Let's find which biaxial strain in the (0001) plane brings the strain normal to the plane of SrTiNi2Bi2 (R3m) to 1.71 %, within 0.20 %. The calculations use MACE-MPA-0 in MACE. Runs exist for -1.6, -0.8, +0.8 and +1.6 %. Those are the only settings we can pick from.

Starting at −0.8 %, the result is 0.84 %.

The current value is too low. It is known that a crystal that is stretched in a plane usually gets thinner across it. Following that, the next setting is −1.6 %, with a result of 1.73 %. So the result falls within the tolerance, and the search is finished after two runs.